The task is to find the biaxial strain in the (0001) plane at which LiNbO3 (R3c) has a strain normal to the plane of 1.2 %, within 0.1 %. The runs use PBEsol in the unnamed plane-wave code. Runs can be made only at -2, -1, +1 and +2 %. Settings in between cannot be run.

Start at −1 %. Result: 0.6 %. Because a crystal that is stretched in a plane usually gets thinner across it and the current value is too low, the next setting to try is −2 %. This yields 1.2 %. This lies within the tolerance. The search ends.